The question is at which pressure the volume per atom of TaCrS4 (P-6m2) reaches 17.509 Å³, within 0.040 Å³. I answer it with optB88-vdW calculations in SIESTA. I can run the calculations at 0, 0.5, 1 and 2 GPa and at no other settings.

Starting at 0.5 GPa, I get a value of 17.975 Å³. At this point the result is too high, and pressure lowers the volume per atom. That points to 1 GPa, and the run there gives 17.793 Å³. A straight line through the last two runs reaches the target at about 1.78 GPa. The nearest setting available is 2 GPa, and it gives 17.482 Å³. That result is close enough to 17.509 Å³, and the search ends after three runs.